We look for a crystal with a minimum direct gap of 3.373 eV, within 0.100 eV. There are 9 films that contain silicon to choose from. Each candidate is calculated on its own, with r2SCAN in the unnamed plane-wave code. Here is the mean nearest-neighbour distance for each candidate, taken from earlier calculations.

```
candidate          crystal structure                     film  mean nearest-neighbour distance (Å)
ZnSiO3(11-20)                    R-3                    7.1 Å                               1.7534
KAgSiO3(001)                    C2/c                   10.0 Å                               1.8618
Th5Si5Se4O16(110)                  –  13 Å, Se at the surface                               1.8462
Y2Si2O7(110)                    C2/m                    5.4 Å                               1.7300
CuSiAsS(11-20)                   R3m                    9.4 Å                               2.2112
Si3GeSnC3(11-20)                P3m1                    6.7 Å                               1.9266
CaLi2SiO4(100)                 I-42m                   10.0 Å                               1.7876
HfSiC2(11-20)                    R3m                    9.8 Å                               1.9276
Rb2SiI5Br(100)                  I4mm                    7.9 Å                               2.8454
```

For films that contain silicon, earlier results show that a larger mean nearest-neighbour distance mostly goes with a smaller minimum direct gap. We use this to pick the next candidate.

Candidate 1 is CaLi2SiO4(100). We get a minimum direct gap of 4.418 eV. The value is above the target. So the next crystal should have a larger mean nearest-neighbour distance. HfSiC2(11-20) has 1.9276 Å, and it gives 1.176 eV. A straight line through the last two results puts the target at a mean nearest-neighbour distance of about 1.8327 Å. Of the crystals left, Th5Si5Se4O16(110) comes nearest, with 1.8462 Å. It gives 1.998 eV. After three runs, no crystal was found. The results point to a mean nearest-neighbour distance from 1.7876 Å to 1.8462 Å. None of the remaining candidates falls in this window. CaLi2SiO4(100) came closest, at 4.418 eV.